The question is which of 10 crystals that contain tungsten has a formation energy of −0.09 eV/atom, within 0.02 eV/atom. We calculate the formation energy for one candidate at a time, with PET-OMAD-S in UPET 0.3.1.

The following table gives the known mean atomic mass of the candidates.

| candidate | structure | mean atomic mass (u) |
|---|---|---|
| Ta2W3 | Fmmm | 182.68 |
| Rh2W2C | R-3m | 117.10 |
| NbWSi4 | P4/mmm | 64.85 |
| NbW3Si4 | Pmm2 | 94.60 |
| WMoN2 | Pnnm | 76.95 |
| TaWC2 | P-6 | 97.20 |
| W3Si4Ge2 | Fmm2 | 89.90 |
| Ti2WSi2Ge4 | C2 | 69.58 |
| HfWCN | P3m1 | 97.09 |
| AlWN2 | P-6m2 | 59.71 |

Earlier results for crystals that contain tungsten show that those with a higher mean atomic mass mostly have a higher formation energy. This guides the choice of the next candidate. The first calculation, for HfWCN, gives −0.73 eV/atom. We are below the target and go to a higher mean atomic mass: the calculation for Ta2W3, with a mean atomic mass of 182.68 u, yields −0.02 eV/atom. We are above the target and go to a lower mean atomic mass: the calculation for Rh2W2C, with a mean atomic mass of 117.10 u, yields −0.09 eV/atom. This is within tolerance: Rh2W2C, with −0.09 eV/atom (target −0.09 eV/atom, three runs in total).